At what biaxial strain in the (0001) plane does the density of BN (P6_3/mmc) reach 2.33 g/cm³ within 0.01 g/cm³? Runs with LDA in SIESTA settle this. Calculations are available only at -2.4, -1.2, 0, +1.2 and +2.4 %, so the answer must be chosen from these settings.

The search begins at 0 % with a value of 2.44 g/cm³.

It is known that stretching a crystal usually lowers its density. The present value is too high, so the search moves to +2.4 % and obtains 2.33 g/cm³.

The result is within the tolerance, which ends the search after two runs.